This section determines the pressure required for Ga2B2AsN3 (Pmm2) to reach a lattice parameter a of 3.0944 Å within 0.0010 Å. All runs were performed in VASP 6.6.1 at the rVV10 level. Of all conceivable settings, runs are possible only at 0, 1, 2, 3 and 4 GPa.

The first run, at 4 GPa, gave 3.0858 Å. Because pressure usually shortens the lattice parameters, a result that is too low indicates on which side the next setting lies. 2 GPa was therefore run, giving 3.0951 Å. The required value of 3.0944 Å is reproduced within the tolerance. No further settings were tried. Interpolation between the runs indicates that exactly 3.0944 Å would be reached at about 2.15 GPa.